# Tuning the density of Mg2Sn (antifluorite) by pressure

Looking for the pressure that gives Mg2Sn (antifluorite) a density of 3.67 g/cm³ (within 0.01 g/cm³). Using r2SCAN in the unnamed code. Settings are limited to 0, 1, 2 and 3 GPa. Other values cannot be run.

First run at 3 GPa: 3.81 g/cm³.

1 GPa is next, because pressure raises the density and the value so far is too high. It gives 3.67 g/cm³. Close enough to 3.67 g/cm³. Search done after two runs.